Using PBEsol in the unnamed code, we calculate the band gap of GeTe (rock salt) at several values of the biaxial strain in the (001) plane until it reaches 0.33 eV, within 0.02 eV. Calculations are available only at -3, 0, +1.5 and +3 %, so the answer has to be chosen from among these settings.

At +1.5 %, the first run gives a value of 0.26 eV. The result falls short of the target, and one run cannot tell us which way to go. A second run at 0 % gives 0.19 eV. Taking the last two runs as points on a straight line puts the target at roughly +3.0 %. Running at +3 %, as near to that as the settings allow, gives 0.32 eV. With this result inside the tolerance, the search is finished.

The table below lists every run described above, in the order in which it was carried out.

```
strain (%)  band gap (eV)
1.5                  0.26
0                    0.19
3                    0.32
```